**Search for a given transverse speed of sound in crystals that contain lead**

The search covers 13 crystals that contain lead for a transverse speed of sound of 1.99 km/s, within 0.07 km/s. Each candidate is run separately with LDA in VASP 6.6.1. The table gives the known mean atomic mass for every candidate.

```
candidate	mean atomic mass (u)
Sn3PbS4 (Pm-3m)	86
Ca2ZrPbO6 (P4/mmm)	47
CdPbTeSe (R3m)	132
Pb2SeS (R-3m)	131
OsPb (P2_13)	199
PbTe (rock salt)	167
PbGeO3 (cubic perovskite)	66
SiPbO3 (cubic perovskite)	57
Ba2HfPbO6 (P4/mmm)	76
PbSe (rock salt)	143
NbAlPb2O6 (P4/mmm)	63
BaHf2PbO6 (P4/mmm)	80
BaPbO3 (cubic perovskite)	79
```

Earlier results for crystals that contain lead show that a higher mean atomic mass mostly goes with a lower transverse speed of sound, which guides the choice.

The first candidate, Sn3PbS4, gives 2.37 km/s.

To come down, the next choice is Pb2SeS, whose mean atomic mass of 131 u is higher. It gives 2.02 km/s.

With this result the search has found its crystal, after two runs.